At which biaxial strain in the (11-20) plane does the band gap of MgAl2C2 (P-3m1) reach 1.60 eV, within 0.01 eV? Calculations with PBEsol in ABINIT answer the question. Calculations are available only at -2.4, -1.6, -0.8 and 0 %.

At 0 %, the first calculation gives 1.64 eV. The search began at the end of the range of settings, where the result came out too high. This leaves settings on one side only. With -0.8 % the calculation gives 1.60 eV. The target is reached within the tolerance, and the search finishes here.